**Finding a crystal with a chosen density among crystals that contain tin**

The goal is a density of 6.191 g/cm³, within 0.200 g/cm³, found among 12 crystals that contain tin. The density of each candidate is calculated in turn with r2SCAN in VASP 6.6.1. Already known for all candidates is the mean atomic mass, listed below.

```
candidate,structure,mean atomic mass (u)
Zn4Ge2SnPbAs8,C2,83.3
Be2SiSnSb3As,P1,75.6
Co2CuSn,Heusler,75.0
Si5SnAs8,Pm,61.3
Si3SnO8,P3,27.6
Si4Ge4SnPb3,Cm,95.3
CdSnB4,Pmmm,45.7
MgSnS2,Pmm2,51.8
SnSiO4,Cc,35.1
MgSnN2,R3m,42.8
Si3Sn,P2_1/m,50.7
NiAgSn8,C222,111.6
```

We can use a trend seen before in crystals that contain tin: a higher mean atomic mass mostly comes with a higher density. It points to the next candidate.

The first candidate is Si3Sn. Its density comes out at 3.619 g/cm³. The value falls short, so we pick Zn4Ge2SnPbAs8, with a higher mean atomic mass of 83.3 u. Its result is 5.704 g/cm³. Drawing a straight line through the last two results, the target should lie near a mean atomic mass of 90.9 u. The closest remaining candidate is Si4Ge4SnPb3 (95.3 u), which gave 5.927 g/cm³. The linear estimate is a mean atomic mass of about 109.5 u. NiAgSn8, whose mean atomic mass is 111.6 u, comes nearest and gives 7.670 g/cm³. The window for the mean atomic mass is 95.3 u to 111.6 u, based on the results so far and the rule guiding the search. Checked against the untried candidates, it comes up empty. The nearest value we found was 5.927 g/cm³, for Si4Ge4SnPb3. The search ends without a match.